Tuning the product of resistivity and mean free path of W (bcc) by strain along [001] under uniaxial stress

Calculations with r2SCAN in the unnamed plane-wave code determine the strain along [001] under uniaxial stress at which the product of resistivity and mean free path of W (bcc) comes to 8.757 ×10⁻¹⁶ Ω m², within 0.020 ×10⁻¹⁶ Ω m². The available settings are limited to -3, -2, -1 and 0 %.

The search starts at 0 %, which gives 8.865 ×10⁻¹⁶ Ω m².

The starting setting lay at the limit of the range, and its value exceeded the target. All remaining candidates lay on one side of it. -2 % was tried next and gave 8.708 ×10⁻¹⁶ Ω m².

A straight line through the last two runs reaches the target at about -1.4 %. The nearest available setting, -1 %, gives 8.804 ×10⁻¹⁶ Ω m².

Between the adjacent settings -2 % and -1 %, the result passes the target of 8.757 ×10⁻¹⁶ Ω m². Both values miss the tolerance. The best available is -1 %, giving 8.804 ×10⁻¹⁶ Ω m². Interpolating linearly, the target would be reached at about -1.5 %.

The runs described above are collected below in chronological order.

\begin{tabular}{lr}
\hline
strain (\%) & resistivity × mean free path (×10⁻¹⁶ Ω m²) \\
\hline
0 & 8.865 \\
-2 & 8.708 \\
-1 & 8.804 \\
\hline
\end{tabular}